For GaInS3 (C2/m), the biaxial strain in the (001) plane giving a band gap of 0.736 eV (within 0.008 eV) is determined by PBEsol calculations in GPAW. Calculations are available only at -0.5, 0, +0.5 and +1 %.

Starting at 0 %, the result is 0.689 eV. Too low, and the direction is not yet known. A probe at -0.5 % gives 0.738 eV.

The result meets the target of 0.736 eV within tolerance, so the search stops here, after two runs. An interpolation between runs gives about -0.480 % for exactly 0.736 eV.